## Setting the mean nearest-neighbour distance of AuSn (NiAs type) by varying the pressure

At what pressure does the mean nearest-neighbour distance of AuSn (NiAs type) reach 2.7720 Å, to within 0.0020 Å? We answer this with PBEsol calculations in GPAW 26.7.0. Calculations are available only at 0, 2, 4 and 6 GPa, so the answer has to be one of these settings.

Starting at 0 GPa, we find 2.8196 Å. Because pressure usually brings the atoms closer together and the current value is too high, the search moves to 4 GPa. The result there is 2.7861 Å. Drawing a straight line through the last two results, we expect the target near 5.7 GPa. We therefore run at 6 GPa, the closest available setting, and obtain 2.7724 Å. The result is therefore acceptable and no further runs are needed.